Which of the crystals of space group R3m has the wanted band gap?

The aim here is to find, among 11 crystals of space group R3m, one with a band gap of 0.842 eV to within 0.060 eV. Each candidate is calculated in turn using r2SCAN+rVV10 in the unnamed code. The table below summarizes what earlier calculations give for the formation energy of each candidate.

| candidate | formation energy (eV/atom) |
|---|---|
| SiPbTeC | 0.5768 |
| GeSb2S4 | -0.2731 |
| Zn2AsBr | -0.4936 |
| Lu3GaInN5 | -1.3010 |
| In4Se3S | -0.6694 |
| Si4Ge4Pb3C3 | 0.4974 |
| MoTe2 | -0.3023 |
| NbSnPbC | 0.2905 |
| Sc3AlInN5 | -1.5887 |
| ZnBe3Te3S | -0.5832 |
| Al3GaInP5 | -0.5904 |

Among crystals of space group R3m, earlier results indicate that the formation energy and the band gap tend to move in opposite directions. This is used to guide the choice. First up is Zn2AsBr, which gives 0.000 eV. The last result is too low, which points to a crystal with a lower formation energy. For Lu3GaInN5, with -1.3010 eV/atom, we get 1.538 eV. That is too high, so we turn to a crystal with a higher formation energy: In4Se3S, whose formation energy is -0.6694 eV/atom. It gives 0.834 eV. This is the crystal we were looking for, so the search stops here.